Locating a prescribed maximum zone-centre phonon frequency without LO shift within crystals that contain indium

We seek, among 12 crystals that contain indium, a crystal whose maximum zone-centre phonon frequency without LO shift is 330.0 cm⁻¹, to within 30.0 cm⁻¹. Candidates are calculated one after another with MACE-MPA-0 in MACE 0.3.16.

For each candidate, the mean nearest-neighbour distance is already known from previous calculations. The table below shows these values.

| candidate | structure | mean nearest-neighbour distance (Å) |
|---|---|---|
| YSc2InN4 | Pmmm | 2.3109 |
| InAu2Sn2Sb | P-4m2 | 2.9339 |
| YAl3InN5 | Imm2 | 2.1025 |
| CaIn3 | Cu3Au type | 3.3446 |
| AlIn4N5 | R3m | 2.0943 |
| ScInO3 | P3m1 | 2.1395 |
| InCdS2Cl | P2/m | 2.6009 |
| MgTiIn2O6 | P4/mmm | 2.0523 |
| GaInB2N4 | Pm | 1.6283 |
| In2CdGeBi4 | I-42m | 2.8496 |
| Na2In2SeO3 | Imm2 | 2.2646 |
| Ca2TaInO6 | I4/m | 2.1052 |

Among crystals that contain indium, a larger mean nearest-neighbour distance has in earlier results mostly gone together with a lower maximum zone-centre phonon frequency without LO shift. The search draws on this tendency.

For CaIn3, the first candidate, the calculation yields 158.6 cm⁻¹.

Too low a result points to a crystal with a smaller mean nearest-neighbour distance. The choice is InAu2Sn2Sb, with 2.9339 Å. It yields 128.0 cm⁻¹.

With InAu2Sn2Sb, the search moves away from the target. The mean nearest-neighbour distance clearly does not account for everything. We proceed nonetheless. Since the value is too low, the next candidate should have a smaller mean nearest-neighbour distance. For InCdS2Cl (2.6009 Å), the result is 328.5 cm⁻¹.

With this result the target is met within the tolerance. This crystal is the answer, and the search took three runs.